This experiment determines, with PBEsol in VASP, the biaxial strain in the (0001) plane at which MgZnSeS (P3m1) has a minimum direct gap within 0.005 eV of 1.884 eV. The available settings are limited to -1.2, 0, +1.2 and +2.4 %, and each run uses one of these.

Starting at +2.4 %, the calculation yields 1.834 eV.

Since the result at the extreme setting was already too low, the search continues on the one remaining side with +1.2 %, which gives 1.884 eV.

The value is within the tolerance, which ends the search after two runs.